Using PET-OMAD-S in UPET 0.3.1, we calculate the mean nearest-neighbour distance of Ta5Ge3 (I4/mcm) at several values of the biaxial strain in the (001) plane until it reaches 2.631 Å, within 0.001 Å. Here the available settings are -1, -0.5, 0, +0.5 and +1 %, and results exist for no others.

A first calculation at -1 % yields 2.605 Å. We know that stretching a crystal usually moves its atoms apart. With the value so far too low, this tells us to continue with 0 %, and that run yields 2.618 Å.

The linear estimate from the last two runs is about +1.00 %, so the next run is at the nearest available setting, +1 %. It gives 2.631 Å. That is close enough to the target, and the search is complete after three runs.